## Selection of a crystal by formation energy from crystals of four elements

Which of 12 crystals of four elements has a formation energy of -0.4915 eV/atom, within 0.1000 eV/atom, is determined with PBE in CP2K, the formation energy being calculated for one candidate at a time. For each candidate, the volume per atom from earlier calculations is shown in the table.

```
candidate    structure  volume per atom (Å³)
LuAlGa2S6           R3                  19.9
TiNbAsC         P4/mmm                  14.4
ScTaGe3Pb           C2                  19.6
MgZnSi2O6           R3                   9.3
AlGa2In4As7         C2                  27.1
K2NbBiO6         Fm-3m                  14.3
TiNbW2O8          Cmmm                  11.3
TiTaSiGe            Pm                  15.8
TiNbSiGe          Pmm2                  16.1
Mg4ZrHfO8         C2/m                  12.2
Ca2HfGeO6       P4/mmm                  12.4
La3YZr4O14        R-3m                  14.3
```

Earlier results for crystals of four elements show that a larger volume per atom mostly goes with a higher formation energy. This is used to guide the choice.

As the first candidate, MgZnSi2O6 is calculated, and its formation energy comes out as -2.3687 eV/atom. This is too low, so a crystal with a larger volume per atom is taken next: TiNbSiGe, with 16.1 Å³. It gives -0.3961 eV/atom. The target is met by this crystal, so no further candidates are examined.